Question: at which biaxial strain in the (0001) plane does the volume per atom of CdPbTe2 (R-3m) reach 29.173 Å³, within 0.040 Å³? Calculations with LDA in SIESTA 5.4.2 answer it. The accessible settings are limited to -1.5, -0.75, 0, +0.75 and +1.5 %.

The search starts at 0 %, which gives 29.548 Å³. So far the value is too high, and stretching a crystal usually gives it more volume. Hence the next run uses -1.5 %. Result: 29.165 Å³. That is within the tolerance. The search stops here, after two runs. Interpolation between the runs puts exactly 29.173 Å³ at about -1.469 %.